We search 12 crystals that contain nitrogen for a band gap of 2.106 eV, within 0.100 eV. Candidates are calculated one by one with r2SCAN in VASP 6.6.1. Before these calculations, each structure was relaxed with PBE.

We already have the mean atomic mass for all candidates. The table lists it.

| candidate | mean atomic mass (u) |
|---|---|
| Ga3InN4 (C2/m) | 48 |
| AlGa4AsN6 (P3m1) | 39 |
| In4AsP2N (R3m) | 76 |
| ScInBN3 (P-3m1) | 35 |
| GaAl3N4 (R-3m) | 26 |
| WMo5N6 (C2/m) | 62 |
| NaAgN2O4 (Cm) | 28 |
| ZrHf2NbN4 (Pmm2) | 75 |
| Ti2CN (P4/mmm) | 30 |
| Si2Ge3SnN8 (Pm) | 36 |
| ZrTiN2 (Pmmn) | 42 |
| Sc2AlN3 (Immm) | 26 |

Earlier results for crystals that contain nitrogen link the two properties: a higher mean atomic mass usually means a smaller band gap. We use this to choose.

We start with Ti2CN, which gives 0.000 eV. The result falls short of the target, so a lower mean atomic mass is needed. GaAl3N4 has 26 u and gives 3.574 eV. A straight line through the last two results puts the target at a mean atomic mass of about 28 u. The closest remaining candidate is NaAgN2O4, at 28 u. It gives 2.133 eV. This is the crystal we looked for.